The aim is to find, by calculation with PET-OMat-S in UPET 0.3.1, the strain along [010] under uniaxial stress for which the volume per atom of TaNbV2O8 (Imm2) equals 11.407 Å³ within 0.009 Å³. Calculations are available at -2.4, -1.6, -0.8 and 0 % and at no other settings.

A first calculation is made at 0 % and returns 11.591 Å³. So far the result is too high. It is known that stretching a crystal usually gives it more volume, and this points the search toward −1.6 %. The value there is 11.470 Å³.

Drawing a straight line through the two latest points, one expects the target at roughly −2.43 %. At −2.4 %, the nearest setting available, the calculation gives 11.413 Å³. With this result inside the tolerance, the search stops here, having taken three runs.